The target was a mean nearest-neighbour distance of 2.228 Å for HgPbO3 (R32), within 0.002 Å, reached by varying the biaxial strain in the (0001) plane. The calculations used r2SCAN in VASP. Runs were possible only at -2, -1, 0, +1 and +2 %.

The first run, at -1 %, gave 2.204 Å.
The last value came out too low. As stretching a crystal usually moves its atoms apart, the appropriate side was clear, and +1 % produced 2.221 Å.
A straight line through the last two runs reached the target at about +1.8 %. The nearest available setting, +2 %, gave 2.229 Å.
That met the target of 2.228 Å within the tolerance, which closed the search.

The table below records every run from this study in the order it was carried out.

| strain (%) | mean nearest-neighbour distance (Å) |
|---|---|
| -1 | 2.204 |
| 1 | 2.221 |
| 2 | 2.229 |